## ZrHfO4 (Pc): finding the right pressure for a target lattice parameter a

Here's the question. At what pressure does the lattice parameter a of ZrHfO4 (Pc) reach 5.080 Å, within 0.007 Å? We answer it with PBEsol calculations in GPAW. We can't pick any setting we like. We can run at 0, 2.5, 5, 7.5 and 10 GPa, and only there.

At 0 GPa, the result is 5.109 Å. That's our starting point. Right now we are too high. Here is the physics: pressure usually shortens the lattice parameters. That points to 2.5 GPa. The result is 5.076 Å. That is close enough to 5.080 Å. The search is done after two runs.